The task is to find out at which biaxial strain in the (001) plane the density of ZrHf4W3C8 (Cm) equals 12.95 g/cm³, within 0.04 g/cm³, using calculations with PBEsol in VASP. One practical point before we go on: calculations can be done only at -2.4, -1.2, 0, +1.2 and +2.4 %.

For a start, we try -2.4 %, which gives 13.60 g/cm³. The current result is too high. We can use what we know, namely that stretching a crystal usually lowers its density, to pick -1.2 % as the next setting. It gives 13.39 g/cm³.

A linear estimate based on the last two runs points to about +1.3 %. At +1.2 %, the nearest available setting, the result is 12.97 g/cm³. Good, that lies within the tolerance of the target value. The search ends here.

For an overview, the following table collects all the runs in the order they were carried out.

| strain (%) | density (g/cm³) |
|---|---|
| -2.4 | 13.60 |
| -1.2 | 13.39 |
| 1.2 | 12.97 |